For Li4VInO6 (Cm), we search for the biaxial strain in the (001) plane that gives a band gap of 2.47 eV, within 0.01 eV. Each run uses PBE in CP2K. The workflow accepts only -1, -0.5, 0, +0.5 and +1 % as settings, so the answer has to come from this list.

Our first run uses 0 % and returns 2.51 eV. This is too high, and one run does not show which way to go, so we try -1 % next. It gives 2.45 eV. From the last two runs, a linear estimate gives about -0.67 %. The nearest setting we can use is -0.5 %, and it gives 2.48 eV. With this result inside the tolerance, the search is complete.